This section searches for the strain along [100] under uniaxial stress that gives ScGaN2 (P4/mmm) a band gap of 0.501 eV, with a tolerance of 0.007 eV. All runs use HSE06, as implemented in VASP 6.6.1. The structures used here had been relaxed with r2SCAN in a previous step. Calculations are available only at -2.4, -1.6, -0.8 and 0 %.

We start at −0.8 %, which gives 0.553 eV. This lies above the target, and the direction is not yet known. The second run, at −2.4 %, gives 0.485 eV. With the target bracketed by the runs at −2.4 % and −0.8 %, the next setting is −1.6 %, which gives 0.519 eV. No setting meets the target. The target lies between the results for the neighbouring settings −2.4 % and −1.6 %, but neither is within the tolerance. The closest is −2.4 %, with 0.485 eV. Linear interpolation between the two results reaches 0.501 eV at about −2.02 %.

Each run described above appears in the table below, in the order in which it was made.

| strain (%) | band gap (eV) |
|---|---|
| −0.8 | 0.553 |
| −2.4 | 0.485 |
| −1.6 | 0.519 |